Finding the share of Al replaced by In that gives Al6SbAs3P2 (Cm) the right mean nearest-neighbour distance

To settle which share of Al replaced by In yields a mean nearest-neighbour distance of 2.536 Å for Al6SbAs3P2 (Cm), within 0.009 Å, a series of r2SCAN calculations was run in the unnamed code. Runs are available at 0, 16.7, 66.7, 83.3 and 100 % and at no other settings.

At 0 %, the opening run comes out at 2.429 Å. The search began at the edge of the range, where the result turned out too low. That narrowed the options to settings on one side only, and the following run, with 66.7 %, gives 2.494 Å. That moved in the right direction without quite getting there, and a run further on at 83.3 % gives 2.537 Å. This is within the tolerance of the target value, so no further runs are needed.